Using UPET and PET-MAD-S 1.6, the maximum zone-centre phonon frequency without LO shift of 14 crystals of space group I4mm is calculated one candidate at a time until a value of 963.3 cm⁻¹ within 30.0 cm⁻¹ is found. The table below lists the known mean atomic mass of each candidate.

```
candidate   mean atomic mass (u)
HfWO5                         63
LaScInN3                      57
LaAl3Cu                       57
VWO5                          45
CdPb2Te2Se                   143
W2MoSi3Ge3                    85
HfWS5                         75
ZrMoS5                        50
SrAgSi3                       56
TaVO5                         45
ZrHf2C2N                      81
HfWSe5                       108
ZnSn4Te4Se                   113
MoSiGe                        66
```

For crystals of space group I4mm, earlier results indicate that the maximum zone-centre phonon frequency without LO shift is mostly lower where the mean atomic mass is higher. Candidates are chosen accordingly.

For ZrHf2C2N, the first candidate, a maximum zone-centre phonon frequency without LO shift of 578.6 cm⁻¹ is obtained.

A lower mean atomic mass is sought because the last value is too low. The candidate VWO5 (45 u) is taken and gives 984.2 cm⁻¹.

The crystal sought is thereby found, and no further candidates are examined.